**Finding the biaxial strain in the (0001) plane that gives Sr2CaO3 (P-3m1) a chosen volume per atom**

Using PBE in GPAW, we look for the biaxial strain in the (0001) plane that brings the volume per atom of Sr2CaO3 (P-3m1) to 17.0 Å³, within 0.1 Å³. The set of allowed settings is limited to -2.4, -1.2, 0, +1.2 and +2.4 %.

As a starting point, we take 0 %. The result is 16.4 Å³.
At this point the value is too low. It is known that stretching a crystal usually gives it more volume, so the search moves to +2.4 %. The result there is 17.0 Å³.
With this result close enough to 17.0 Å³, the search ends after two runs.